## Search over share of Ga replaced by B for a specified mean nearest-neighbour distance of AlGa3In2As6 (Cm)

We require the share of Ga replaced by B that brings the mean nearest-neighbour distance of AlGa3In2As6 (Cm) to 2.3977 Å (tolerance 0.0100 Å). Runs were made with SIESTA at the optB88-vdW level. Only the settings 0, 33.3, 66.7 and 100 % are available for calculation.

The first run, at 66.7 %, gives 2.2818 Å. That is too low. To establish the direction, a second run at 0 % was made, giving 2.5239 Å. The last two runs, joined by a straight line, point to about 35 %. The run at 33.3 %, the nearest available, gives 2.4026 Å. This is within tolerance of the target, so the search ends after three runs.